For ScNbO4 (P2/c) we seek the biaxial strain in the (001) plane that brings its mean nearest-neighbour distance to 1.9532 Å, allowing a tolerance of 0.0005 Å. The calculations are run with rSCAN in VASP. The calculations can be carried out only at the following settings: -2, -1, 0, +1 and +2 %.

The first run, at 0 %, gives 1.9595 Å. It is known that stretching a crystal usually moves its atoms apart. With the present result too high, that points us towards -1 %, and the calculation there gives 1.9565 Å. A linear estimate from the last two runs puts the target at roughly -2.1 %. The nearest setting we can use is -2 %, and there the result is 1.9534 Å. We are within the tolerance, so the search is complete.